Which of 11 films that contain barium has an ionisation energy of 3.949 eV, within 0.100 eV? The ionisation energy is calculated with PBEsol in GPAW 26.7.0, one candidate at a time.

The table lists the band gap of each candidate from earlier calculations.

```
candidate,crystal structure,film,band gap (eV)
BaSeO3(010),P2_1/m,8.5 Å,3.5
Ba2SnO4(001),I4/mmm,19.9 Å,2.5
BaSnS2(010),P2_1/c,6.0 Å,2.0
BaZn2As2(101),I4/mmm,11.7 Å,0.3
BaMgGe(100),P4/nmm,4.6 Å,0.3
BaSrZnAs2(11-20),P3m1,6.6 Å,0.9
BaZnAsF(100),P4/nmm,4.2 Å,1.0
BaHfN2(11-20),R3m,9.1 Å,0.4
BaBr2(001),Pnma,19.7 Å,4.2
BaTe3(100),P-42_1m,7.9 Å,1.0
Ba2CdAs2(100),Cmc2_1,6.8 Å,0.7
```

We rely on a trend seen in films that contain barium. There, the ionisation energy is mostly higher when the band gap is larger. The trend applies only to films that contain barium. First comes BaBr2(001). The calculated ionisation energy is 6.160 eV. Since the result is too high, the next choice is BaSnS2(010), with a smaller band gap of 2.0 eV. The calculation gives 3.952 eV. This crystal meets the target. No further candidates are needed.